Adjusting the biaxial strain in the (001) plane until Ti2TaVC4 (C2/m) has the wanted density

I search for the biaxial strain in the (001) plane that gives Ti2TaVC4 (C2/m) a density of 7.924 g/cm³, within 0.040 g/cm³. The runs use PBEsol in GPAW. Keep in mind that the setup allows -4.5, -3, -1.5 and 0 % and nothing else.

The first result, at 0 %, is 7.844 g/cm³.
At this point the result is too low, and stretching a crystal usually lowers its density. That points to -3 %, and the run there gives 8.200 g/cm³.
Since the runs at -3 % and 0 % bracket the target, I run -1.5 % in between and get 8.021 g/cm³.
Although 7.924 g/cm³ falls between the results for the neighbouring settings -1.5 % and 0 %, neither of them comes within the tolerance, so the search ends without a match. Of the two, 0 % comes closest with 7.844 g/cm³, and interpolating linearly between them puts the target near -0.7 %.